A target volume per atom among crystals of space group C2/m

Our search covers 10 crystals of space group C2/m. The target is a volume per atom of 13.075 Å³ with a tolerance of 0.200 Å³. Each step is one calculation with rigid-ion Morse in LAMMPS 22 Jul 2025. The mean atomic mass of every candidate is known beforehand and is shown below.

| candidate | mean atomic mass (u) |
|---|---|
| Al2O3 | 20.4 |
| Mg2Zn2SiSnO8 | 32.4 |
| Er2Si2O7 | 45.7 |
| Gd2O3 | 72.5 |
| Sc2Si2O7 | 23.5 |
| SrCa4O5 | 32.8 |
| Mg6ZnO7 | 23.1 |
| MgZnGeO4 | 32.3 |
| ZrSiGe2O8 | 32.7 |
| Sc2Ge2O7 | 31.6 |

For crystals of space group C2/m, earlier results suggest a pattern. Where the mean atomic mass is higher, the volume per atom is mostly larger as well. We let this guide the search.

The first candidate is Mg6ZnO7, which gives 9.459 Å³. We are below the target, so the next crystal should have a higher mean atomic mass. Er2Si2O7 fits, with 45.7 u, and gives 12.951 Å³. This crystal meets the target of 13.075 Å³. The search took two runs.